Worked example: searching crystals that contain germanium for a target formation energy

Here is a search problem. Which of these 11 crystals that contain germanium has a formation energy of -0.625 eV/atom to within 0.050 eV/atom? We answer it with the unnamed plane-wave code at the r2SCAN level, one candidate after another. For each candidate, the volume per atom is known from earlier calculations and is shown in the table.

| candidate | structure | volume per atom (Å³) |
|---|---|---|
| Si3Ge | C2 | 18.917 |
| Ni6Ir2Si3Ge | Pm | 11.777 |
| Zr2Ge2SeO | P4mm | 17.161 |
| Si3Ge4Sn | R3m | 23.054 |
| SrAl3Ge3Pb2H3 | R3 | 19.647 |
| In2SiGeO7 | Imma | 10.018 |
| GeC3O8 | C2 | 8.824 |
| TiNbGe | P3m1 | 17.453 |
| GeSb2Te2Se2 | Imm2 | 30.314 |
| NiRuGe | P4/nmm | 13.131 |
| Nb2GeC | P6_3/mmc | 14.364 |

Among crystals that contain germanium, a larger volume per atom has mostly gone with a higher formation energy in earlier results, which tells us where to look.

Our first calculation is for SrAl3Ge3Pb2H3, and it gives a formation energy of -0.109 eV/atom. That's above the target. Next is Nb2GeC, whose volume per atom is smaller at 14.364 Å³, and it gives -0.627 eV/atom. That matches the target of -0.625 eV/atom, so the search ends with this crystal.